We want the strain along the line at right angles to a shortest lattice vector under uniaxial stress at which PbO (single layer) has an electron affinity of 1.98 eV, to within 0.01 eV, and we find it with PBE calculations in CP2K 2026.2. Runs are possible at -2.4, -1.2, 0, +1.2 and +2.4 %, and at no other settings.

To begin with, a run at 0 % gives 2.01 eV.

That lies above the target. To see which way to go, a second run is made at +1.2 %, and it gives 1.98 eV.

That is close enough, and the search ends.